## Tuning the volume per atom of ZrPtGe (half-Heusler) by biaxial strain in the (001) plane

The aim is to find the biaxial strain in the (001) plane at which the volume per atom of ZrPtGe (half-Heusler) reaches 18.835 Å³, within 0.050 Å³. Calculations with PBEsol in Quantum ESPRESSO 7.5 answer this. Runs were possible only at the settings -4.5, -3, -1.5 and 0 %.

A first calculation at −3 % returns 18.707 Å³. The result so far is too low. It is known that stretching a crystal usually gives it more volume. The next run therefore uses −1.5 %. It gives 18.934 Å³. The settings −3 % and −1.5 % are neighbours, and their results bracket the target of 18.835 Å³. Both results miss the tolerance. The closest result, 18.934 Å³, comes from −1.5 %. Interpolating linearly between the two gives an estimate of about −2.2 %.